Among 12 crystals that contain barium, we look for one with a formation energy of -1.5624 eV/atom, to within 0.1000 eV/atom. Each candidate is calculated in turn with PBEsol, using VASP.

Earlier calculations give the mean nearest-neighbour distance of each candidate, as listed below.

| candidate | mean nearest-neighbour distance (Å) |
|---|---|
| BaMoP2O8 (C2/m) | 1.68 |
| BaHfMnWO6 (F-43m) | 2.12 |
| Ba4Ti3SnS12 (I4mm) | 2.51 |
| BaSrHfTiO6 (Pmm2) | 2.11 |
| Ba2LaAg5Se6 (C2/m) | 2.72 |
| BaZrPt4 (F-43m) | 2.86 |
| BaYMg4 (P-6m2) | 3.23 |
| Ba2In2O5 (Ima2) | 2.21 |
| BaHgAs (P6_3/mmc) | 3.06 |
| BaSrAl8 (Cmmm) | 2.81 |
| BaPbH6 (R-3m) | 2.04 |
| Ba3Si6N2O12 (P-3) | 1.78 |

Among crystals that contain barium, a larger mean nearest-neighbour distance has mostly gone with a higher formation energy in earlier results. We use this to decide which candidate to try. First we calculate BaSrHfTiO6 and obtain -3.3587 eV/atom. Since the value is too low, we pick a candidate with a larger mean nearest-neighbour distance. That is BaZrPt4, at 2.86 Å, which yields -0.5388 eV/atom. From a linear estimate based on the last two results, the target lies at a mean nearest-neighbour distance of about 2.59 Å. The nearest remaining candidate, Ba4Ti3SnS12 with 2.51 Å, gives -1.5155 eV/atom. That matches the target of -1.5624 eV/atom, so this crystal is the one sought.